**Search among crystals that contain indium for a target effective hole mass**

Which of 11 crystals that contain indium reaches an effective hole mass of 0.195 mₑ? A deviation of up to 0.030 mₑ is accepted. The candidates are calculated one after the other, using PBEsol in VASP. Known values of the band gap from earlier calculations are listed for all candidates.

```
candidate	band gap (eV)
AlIn2N3 (I-4m2)	0.48
Ba3In2O5F2 (I4/mmm)	1.80
InAlSb2 (F-43m)	0.47
AlGa3InBP6 (P1)	1.08
Sc4InN5 (R-3m)	0.38
Al2Ga5InP8 (Cm)	1.19
Sc2GaInS6 (Cm)	1.40
AlIn2As2P (Pm)	0.40
Al2GaInSb4 (P-42m)	0.30
Al3In2As3P2 (Imm2)	1.20
V2GaInO8 (P2)	1.59
```

Earlier results for crystals that contain indium show a trend. Those with a larger band gap mostly have a larger effective hole mass. This guides the choice of candidates.

The first calculation is for V2GaInO8. The result is 1.105 mₑ. The value lies above the target. So the next candidate should have a smaller band gap. Al2GaInSb4 is chosen, at 0.30 eV. Its result is 0.089 mₑ. Linear estimate: band gap of about 0.43 eV. Nearest remaining candidate: AlIn2As2P, at 0.40 eV. Result: 0.091 mₑ. The result falls short. The search moves to a larger band gap. The candidate is AlIn2N3, at 0.48 eV. The result is 0.185 mₑ. Its value meets the target of 0.195 mₑ within the tolerance. The search stops with this crystal.